## A search among crystals that contain cadmium for a chosen transverse speed of sound

Goal: a transverse speed of sound of 2.699 km/s, to within 0.040 km/s. The candidates are 9 crystals that contain cadmium. MACE-MPA-0 calculations in MACE 0.3.16 are run for one at a time. We start from earlier calculations. They give the following volume per atom for the candidates.

| candidate | volume per atom (Å³) |
|---|---|
| Mg2ZnCdS2O2 (Pm) | 17.7 |
| VInCd2O6 (C2/m) | 12.2 |
| Cd3Pd (Cu3Au type) | 19.3 |
| MgCr4CdSe8 (F-43m) | 22.7 |
| MgCdSeS (Pmm2) | 26.7 |
| CdCoO2 (R3m) | 14.4 |
| Cd4As2Se (P-6m2) | 31.1 |
| AlInCdO4 (R3m) | 12.7 |
| La2CdS4 (spinel) | 29.3 |

A rule from earlier results applies to crystals that contain cadmium. Those with a larger volume per atom mostly have a lower transverse speed of sound. So the volume per atom guides the choice.

1. The first candidate is Cd4As2Se. Its transverse speed of sound comes out at 1.466 km/s.
2. The value is below the target. Next is CdCoO2, with a smaller volume per atom of 14.4 Å³. It gives 1.917 km/s.
3. Too low. We move to a smaller volume per atom and pick VInCd2O6 (12.2 Å³). The result is 3.105 km/s.
4. Linear estimate: volume per atom near 13.0 Å³. Of the remaining crystals, AlInCdO4 is closest (12.7 Å³). The calculation gives 2.661 km/s.

With 2.661 km/s, AlInCdO4 meets the target. In total, four runs were made.